Na2NiCl4 (I4_1/amd), volume per atom. Want 24.47 Å³, within 0.03 Å³. Will scan biaxial strain in the (001) plane. PET-OMat-S calculations in UPET 0.3.1. We can compute at 0, +1.5, +3 and +4.5 % and at no other settings.

At +1.5 % the value is 23.93 Å³. So far the value is too low. We know that stretching a crystal usually gives it more volume. That points to +3 %, which gives 24.20 Å³. A line through the last two points hits the target near +4.5 %. Closest option is +4.5 %. Got 24.46 Å³. That is within the tolerance. We stop here.